Worked example: the biaxial strain in the (0001) plane at which HfTa4W2C7 (R3m) reaches a given strain normal to the plane

Here the biaxial strain in the (0001) plane is varied until the strain normal to the plane of HfTa4W2C7 (R3m) lies within 0.10 % of 1.29 %. Every run uses PBEsol and the program VASP. We are restricted to the settings -1.5, -0.75, +0.75 and +1.5 %, since runs are possible at these and at no others.

A first calculation at -0.75 % yields 0.64 %.

Our value is too low at this stage. Since a crystal that is stretched in a plane usually gets thinner across it, the next setting to try is -1.5 %, and it gives 1.28 %.

With 1.28 % at -1.5 %, the target of 1.29 % is met. In total two runs were needed.